Selection among crystals that contain aluminium by electronic permittivity

Which of the 16 crystals that contain aluminium has an electronic permittivity of 7.30, to within 0.20? Calculations with PBE in VASP answer this, taking one candidate at a time. For each candidate, the band gap is available from earlier calculations. The values are these:

| candidate | structure | band gap (eV) |
|---|---|---|
| Al4GaP5 | I-4m2 | 1.63 |
| Al7BN8 | Pm | 3.92 |
| ScAlCu2O4 | P2/m | 1.95 |
| Sc3AlO6 | R3 | 4.31 |
| Al4AsP3 | P-4m2 | 1.42 |
| Al7InN8 | Pm | 2.52 |
| AlGa2P3 | Cmc2_1 | 1.62 |
| YAlO3 | Pnma | 5.64 |
| SrLi3AlTe4 | P-43m | 1.43 |
| Ga3AlN4 | Pm | 2.22 |
| AlCl3 | ReO3 type | 0.58 |
| ZnAlGaSe4 | I-4 | 1.83 |
| Al2S3 | R-3c | 2.44 |
| AlGa2P3 | I-4m2 | 1.68 |
| AlGaB2N4 | Pm | 3.83 |
| Al3GaS6 | R3 | 1.86 |

The choice is guided by earlier results for crystals that contain aluminium, in which a larger band gap was mostly accompanied by a lower electronic permittivity.

1. Starting with YAlO3, the calculated electronic permittivity is 4.11.
2. The result falls short of the target. The next candidate has a smaller band gap: AlGaB2N4 (3.83 eV), giving 5.20.
3. Too low. Next: Al2S3, with a smaller band gap (2.44 eV). Result: 7.22.

This is the crystal sought. The search is complete after three runs.